Finding a target Debye temperature among crystals of space group P2/m

Using MACE-MPA-0 in MACE 0.3.16, we calculate the Debye temperature of 14 crystals of space group P2/m one by one until one reaches 243.83 K, within 20.00 K. Values of the mean nearest-neighbour distance for all candidates, known from earlier calculations, are given here.

| candidate | mean nearest-neighbour distance (Å) |
|---|---|
| Zr2HfNbO8 | 2.1871 |
| GaInB2N4 | 1.5563 |
| Ti3TaO8 | 1.9650 |
| HfTa2NbN4 | 2.2068 |
| Y2Sc2AlInN6 | 2.2701 |
| Al3Cu3AgPt5 | 2.6391 |
| Ni5Pd | 2.4915 |
| Pb8TeSe6S | 3.1019 |
| ZrTa2NbN4 | 2.2171 |
| NiPt7 | 2.7311 |
| NbCrMo2N4 | 2.1287 |
| FeNiS4 | 2.2192 |
| BaZrAl4Si4 | 2.5738 |
| TiTa2NbN4 | 2.1649 |

Earlier data on crystals of space group P2/m show a tendency that helps here. Those with a larger mean nearest-neighbour distance mostly have a lower Debye temperature, and the next candidate is chosen accordingly.

First calculated is Ti3TaO8, and the result is 568.51 K.

Because this is too high, we try NiPt7, which has a larger mean nearest-neighbour distance (2.7311 Å), and obtain 241.58 K.

The search ends with this crystal, after two runs.